We search 11 crystals that contain tellurium for a minimum direct gap of 0.85 eV, within 0.08 eV. Candidates are calculated one by one with PBE in GPAW. All crystal structures had been relaxed with PBEsol before these calculations.

The mean atomic mass of every candidate is known in advance. It is listed below.

| candidate | structure | mean atomic mass (u) |
|---|---|---|
| CeTeO | half-Heusler | 94.6 |
| MgZnTe2 | R3m | 86.2 |
| Pb3Te2Se | I4/mmm | 159.3 |
| Zr3TeSe3S2 | R3 | 78.0 |
| SrTe2C2N2 | C2/c | 56.4 |
| WMo2TeO12 | Cm | 43.5 |
| Bi2Sb2Te3S3 | Cm | 114.0 |
| Cd3SnTeSe3 | P3m1 | 102.6 |
| MgTe | wurtzite | 76.0 |
| Mg4TeSeS2 | P3m1 | 46.0 |
| Pb3TeSe2 | I4/mmm | 151.2 |

A guide for crystals that contain tellurium: when the mean atomic mass is higher, the minimum direct gap is mostly smaller. Earlier results show this. Starting with Cd3SnTeSe3, we obtain 0.71 eV. Since the value is too low, the next candidate has a lower mean atomic mass. That is CeTeO, with 94.6 u. Its result is 0.79 eV. This is the crystal we looked for.